### Biaxial strain in the (001) plane required for a given mean nearest-neighbour distance of ZnTe (zinc blende)

The task is to determine the biaxial strain in the (001) plane at which the mean nearest-neighbour distance of ZnTe (zinc blende) reaches 2.684 Å, within 0.001 Å. This is addressed by calculations with PBE in VASP 6.6.1. Calculations are available only at the following settings: -1, -0.5, 0, +0.5 and +1 %.

A first calculation at 0 % yields 2.676 Å. At this stage the result is too low. It is known that stretching a crystal usually moves its atoms apart. The search therefore moves to +1 %, where the value is 2.684 Å. This is within the tolerance of the target, and the search ends.